### Exercise: setting the minimum direct gap of BaCO3 (R3m) by changing the strain along [0001] under uniaxial stress

We want to know at which strain along [0001] under uniaxial stress the minimum direct gap of BaCO3 (R3m) comes to 5.142 eV, allowing 0.010 eV either way. r2SCAN calculations in GPAW 26.7.0 will tell us. In this exercise, calculations are limited to 0, +1.5, +3 and +4.5 %.

Starting at 0 %, we obtain 5.346 eV. With +3 %, the next run gives 5.205 eV. This is the only direction left, because the first run used the last setting at one end of the range and its value was too high. From a straight line through the last two points, the target should lie near +4.3 %. The closest setting we can use is +4.5 %, and there the result is 5.135 eV. This is within the tolerance, so the search ends here.